# Net spin moment per atom of TiN (rock salt) as a function of share of Ti replaced by Cr

Calculations with r2SCAN in VASP were used to find the share of Ti replaced by Cr giving TiN (rock salt) a net spin moment per atom of 0.82 μB, within 0.08 μB. The set of settings was fixed in advance at 25, 50, 75 and 100 %, so runs could be made at these values only.

At 25 %, the first run gave 0.32 μB. With the first run already at the end of the available settings and its result too low, only one side was left to search. The run at 75 % followed and gave 1.06 μB.

A linear estimate from the last two runs put the target at about 59 %. The run was made at 50 %, the nearest available, and gave 0.66 μB. The search stopped here with no setting inside the tolerance. The target, 0.82 μB, lay between the results of the adjacent settings 50 % and 75 %, and neither was within the tolerance. Of the two, 50 % was closer, with 0.66 μB. A straight line between the results met the target at about 60 %.